Which of 12 crystals that contain strontium has a formation energy of -0.43 eV/atom, within 0.09 eV/atom? To find out, I calculated the formation energy with MACE-MPA-0 in MACE 0.3.16 for one candidate after another. Each candidate's mean nearest-neighbour distance is known from earlier calculations and is given in the following table.

| candidate | structure | mean nearest-neighbour distance (Å) |
|---|---|---|
| SrCaRu2O6 | Fm-3m | 2.14 |
| SrTi2SnSe6 | P4/mmm | 2.68 |
| BaSrTiRuO6 | P4mm | 2.14 |
| Ba2SrTi3O9 | P4mm | 2.09 |
| Ba2SrZr2SnO9 | P3m1 | 2.26 |
| SrTiO2 | R3m | 2.06 |
| Sr2NbSnO6 | Fm-3m | 2.22 |
| SrAg2As2 | I4/mmm | 2.81 |
| Sr6GeSnO2 | Imm2 | 2.71 |
| BaSrCaMgSi2O8 | P3m1 | 1.85 |
| SrCaHf4Sn2O12 | I4/mmm | 2.19 |
| Sr3GaPO7 | P6_3mc | 1.84 |

For crystals that contain strontium, the earlier data suggest a pattern: the mean nearest-neighbour distance and the formation energy mostly rise together. So when I needed a higher formation energy, I looked at candidates with a larger mean nearest-neighbour distance.

First I calculated Sr3GaPO7 and got -2.71 eV/atom. Since the result was too low, the next candidate needed a larger mean nearest-neighbour distance. I chose SrTi2SnSe6, with 2.68 Å, and got -0.92 eV/atom. That is too low, so I moved to a crystal with a larger mean nearest-neighbour distance: SrAg2As2, at 2.81 Å. It gave -0.47 eV/atom. That matches the target of -0.43 eV/atom within the tolerance, which makes this crystal the one sought. The search took three runs.